We are looking for a defect formation energy of 5.313 eV, within 0.060 eV, among 9 magnesium vacancies in crystals that contain sulfur. The defect formation energy is calculated for one crystal at a time, with PBEsol in VASP.

For each candidate, the maximum shift of a host atom is known from earlier calculations and is shown in the table.

```
candidate  crystal structure                                                                   defect  max. shift of a host atom (Å)
MgS                   P6_3mc                               Mg vacancy (site 1 of 2), cell of 31 atoms                            0.3
Mg4Se3S                   Pm                               Mg vacancy (site 4 of 4), cell of 31 atoms                            0.2
Mg2SeS                    Cm                               Mg vacancy (site 6 of 6), cell of 35 atoms                            1.2
Mg3ZnS3O                Amm2                               Mg vacancy (next to 2 O), cell of 31 atoms                            0.5
MgCd2SeS2                 Cm  Mg vacancy, −2.4% biaxial strain in the (11-20) plane, cell of 23 atoms                            0.2
Mg4CdS5                  R3m                               Mg vacancy (site 2 of 4), cell of 29 atoms                            0.1
MgCd2S3                 P3m1                                             Mg vacancy, cell of 23 atoms                            0.2
MgHgS2                   R3m                                             Mg vacancy, cell of 27 atoms                            0.2
MgAg2SiS4                I-4                                             Mg vacancy, cell of 31 atoms                            0.2
```

To choose the next candidate, we use a trend from earlier results for magnesium vacancies in crystals that contain sulfur: where the maximum shift of a host atom is larger, the defect formation energy is mostly lower.

Our first calculation is for the Mg vacancy in Mg4CdS5, and it gives a defect formation energy of 6.222 eV.

That's above the target. Next is the Mg vacancy in MgS, whose maximum shift of a host atom is larger at 0.3 Å, and it gives 3.164 eV.

Being below the target, the result points to a smaller maximum shift of a host atom. For the Mg vacancy in Mg4Se3S (maximum shift of a host atom 0.2 Å), the calculation gave 5.284 eV.

That matches the target of 5.313 eV, so the search ends with this crystal.